### Picking out one of the crystals of space group C2/m by its Young's modulus

Here we search 15 crystals of space group C2/m for one whose Young's modulus comes to 71 GPa within 10 GPa. Calculations with MACE-MPA-0 in MACE 0.3.16 are run for one candidate at a time. For each candidate, the volume per atom is known from previous calculations. These values are collected here.

| candidate | volume per atom (Å³) |
|---|---|
| KHgSe | 32.040 |
| VMoSn2S8 | 21.856 |
| K2TlBi3S6 | 27.976 |
| Bi4TeSeO4 | 19.816 |
| YScN2 | 13.219 |
| Lu2ScAlO6 | 11.287 |
| CsRbCa2Y2Te6 | 40.714 |
| HfTiZn2O6 | 12.695 |
| Sc2C3N6 | 11.492 |
| NbVNi6 | 11.991 |
| La2AlFeO6 | 11.866 |
| Mg2ZnCd3O6 | 11.670 |
| Fe2Ni5 | 11.235 |
| Zr3Ti2N5 | 11.272 |
| YAl6GaN8 | 9.582 |

Among crystals of space group C2/m, earlier results show that the Young's modulus is mostly lower when the volume per atom is larger. This guided which candidate we tried.

First we calculate CsRbCa2Y2Te6, which gives 20 GPa.

We need to bring the value up, so the next crystal should have a smaller volume per atom. We pick KHgSe (32.040 Å³) and get 21 GPa.

This is too low, so we next take a crystal with a smaller volume per atom: K2TlBi3S6, whose volume per atom is 27.976 Å³. It gives 51 GPa.

A linear estimate from the last two results points to a volume per atom of roughly 25.267 Å³. Among the crystals not yet calculated, VMoSn2S8 is nearest at 21.856 Å³, and we obtain 56 GPa.

That is too low. The next candidate should have a smaller volume per atom, so we choose Bi4TeSeO4, with 19.816 Å³, and obtain 73 GPa.

That matches the target of 71 GPa, and so this crystal is the one sought. The search took five runs in total.